This search looks for a crystal with a Debye temperature of 337.8 K, within 6.0 K, among 13 crystals of space group P4mm. Each candidate is calculated separately with EAM as implemented in LAMMPS 22 Jul 2025.

Earlier calculations give the following values of volume per atom for the candidates.

```
candidate   volume per atom (Å³)
FeCo2Ni3                    11.1
CoNiCu2                     11.4
Co2CuAg                     13.1
Fe2Co3Pt3                   12.4
CoNi2Cu                     11.2
CoNiCuPt                    12.0
FeCoNiPt                    11.8
Co3Pd3Pt2                   13.3
CoNi2Pt                     11.7
Co2NiCu4Pt                  11.8
FeNi3Pt4                    12.7
Co2NiAg                     12.8
TiPdPt2                     15.6
```

For crystals of space group P4mm, earlier results indicate that the Debye temperature is mostly lower where the volume per atom is larger. This trend is used to select the next candidate. Starting with FeCoNiPt, the calculated Debye temperature is 281.0 K. This is below the target, so a crystal with a smaller volume per atom is taken next: FeCo2Ni3, with a volume per atom of 11.1 Å³. It gives 414.9 K. A linear estimate from the last two results puts the target near a volume per atom of 11.5 Å³. The nearest remaining candidate is CoNiCu2 (11.4 Å³), which yields 396.3 K. The result is too high. The next candidate therefore has a larger volume per atom: CoNi2Pt, at 11.7 Å³, which gives 316.7 K. With a target of 337.8 K, the search yields no match after four runs. The results and the guiding rule indicate a volume per atom between 11.4 Å³ and 11.7 Å³ for the wanted crystal, but the untried candidates all lie outside this interval. The result nearest to it was that of CoNi2Pt, 316.7 K.